# Searching among crystals of two elements for a chosen minimum optical phonon frequency

Among 8 crystals of two elements, the aim is one with a minimum optical phonon frequency of 154.6 cm⁻¹, give or take 10.0 cm⁻¹. The minimum optical phonon frequency is calculated with AM05 in VASP for one candidate after another.

For every candidate, the mean atomic mass is known in advance, as follows.

| candidate | mean atomic mass (u) |
|---|---|
| SiGe3 (P3m1) | 61.49 |
| MgTe (wurtzite) | 75.95 |
| GeS2 (I-42d) | 45.58 |
| Mg2Ge (antifluorite) | 40.41 |
| Li2S (antifluorite) | 15.31 |
| NiSi2 (fluorite) | 38.29 |
| LaPd3 (Cu3Au type) | 114.54 |
| LuH2 (fluorite) | 59.00 |

Previous results offer a hint for crystals of two elements: where the mean atomic mass is higher, the minimum optical phonon frequency is mostly lower.

The first candidate is NiSi2, and its minimum optical phonon frequency comes out as 316.4 cm⁻¹.

Too high, then. Next is SiGe3, whose mean atomic mass of 61.49 u is higher, and it yields 44.6 cm⁻¹.

By a linear estimate from the last two results, the target lies near a mean atomic mass of 52.10 u. The closest remaining candidate is GeS2, at 45.58 u, which yields 86.9 cm⁻¹.

Below the target, then. Next in line is Mg2Ge, chosen for its lower mean atomic mass of 40.41 u, and it gives 216.9 cm⁻¹.

In the end, no crystal turned up. Between 40.41 u and 45.58 u is where the mean atomic mass of the sought crystal ought to fall, according to both the rule behind the search and the values obtained so far, but every candidate not yet tried lies outside that band. The best near miss was Mg2Ge, at 216.9 cm⁻¹.